The aim is the biaxial strain in the (001) plane that brings the band gap of Si11Ge (Cm) to 0.89 eV within 0.03 eV. The calculations use HSE06@PBE in GPAW. The crystal structures had been relaxed with PBE before these calculations. Calculations are available only at 0, +1.2, +2.4 and +3.6 %.

The first run, at 0 %, gives 1.15 eV. The first run sat at the edge of the available settings and exceeded the target. The search therefore moved inward to +2.4 %, where the result was 0.82 eV. The target lies between the results at 0 % and +2.4 %, so the next run is at +1.2 %, which lies between them. It gives 0.99 eV. The search ends unsuccessfully: +1.2 % and +2.4 % are neighbours whose results enclose 0.89 eV, yet both miss the tolerance. Interpolating linearly gives about +1.9 %. Of the two, +2.4 % is closer, at 0.82 eV.